### Among crystals that contain niobium: a crystal with a target elastic constant C12

Here, 9 crystals that contain niobium are candidates. One of them should have an elastic constant C12 of 209 GPa, within 6 GPa. The candidates are calculated one by one with PBE, using VASP 6.6.1.

Values of formation energy from earlier calculations are available for all candidates. They are shown here.

```
candidate  structure  formation energy (eV/atom)
Li2NbBiO6        R-3                       -1.89
Li2TaNbO6       P4mm                       -2.61
TaNbC           P3m1                       -0.60
Hf3NbN4        Pm-3m                       -1.57
Nb2CN         P4/mmm                       -0.82
Mg4NbAlO8        I-4                       -2.71
Ta2NbN3        P-62c                       -1.16
Nb4CS2N        P-3m1                       -0.88
Li2TaNbO6       P4/m                       -2.57
```

Among crystals that contain niobium, a higher formation energy has mostly been found together with a higher elastic constant C12. The choice of candidates is guided by this.

The first candidate is Li2TaNbO6 (P4mm). Its elastic constant C12 comes out as 46 GPa. Too low a value is found. Next comes Nb2CN, whose formation energy is higher, at -0.82 eV/atom. The result is 253 GPa. The last two results are joined by a straight line. It meets the target near a formation energy of -1.20 eV/atom. So Ta2NbN3 is taken, at -1.16 eV/atom, and gives 208 GPa. The crystal sought has therefore been found.